A sequence of runs with MACE-MPA-0+D3(BJ) in MACE is carried out to identify the pressure at which the lattice parameter c of MgSn3O4 (P4mm) equals 8.812 Å within 0.040 Å. The settings considered here are restricted to 0, 0.5, 1 and 2 GPa.

The first run, at 0 GPa, yields 9.552 Å. It is known that pressure usually shortens the lattice parameters. With the current value too high, the calculation was therefore repeated at 0.5 GPa, which yielded 9.443 Å. The last step went in the right direction but not far enough, so 1 GPa is tried next. It gives 9.224 Å. A straight line through the last two runs reaches the target at about 1.94 GPa. The nearest available setting, 2 GPa, gives 8.796 Å. With this value, the target of 8.812 Å is met within the tolerance, so the search was ended after four runs.